The aim is to find the share of Se replaced by S giving NbSe2Br2 (C2/m) a band gap of 1.309 eV, accurate to 0.030 eV. Each run is a rev-vdW-DF2 calculation in VASP. For the structures, we used geometries relaxed with PBE+D3(BJ). The runs are restricted to 0, 25, 50, 75 and 100 %. No other settings can be used.

A first calculation at 75 % yields 1.088 eV. The value is too low, but one run alone does not tell us which way to move. A second run at 50 % gives 1.036 eV.

Wrong direction, then: the next run is on the other side, at 100 %, and gives 1.300 eV. That is close enough to the target of 1.309 eV, and the search stops after three runs.

The runs mentioned on this page are tabulated below in the sequence they were done.

```
share replaced (%),band gap (eV)
75,1.088
50,1.036
100,1.300
```